Which pressure gives the wanted lattice parameter c for KLiTa2O6 (R3)

This search looks for the pressure that gives KLiTa2O6 (R3) a lattice parameter c of 13.628 Å. The tolerance is 0.010 Å. Each run uses PBEsol in VASP. Settings are fixed in advance. They are 0, 3, 6 and 9 GPa, and runs are possible at these only.

A first calculation at 3 GPa gives 13.784 Å.

The value so far is too high. It is known that pressure usually shortens the lattice parameters. The next setting is therefore 6 GPa. It gives 13.701 Å.

A linear estimate from the last two runs points to about 8.6 GPa. The closest setting that can be used is 9 GPa. The result there is 13.634 Å.

That is close enough to 13.628 Å. No further runs are needed.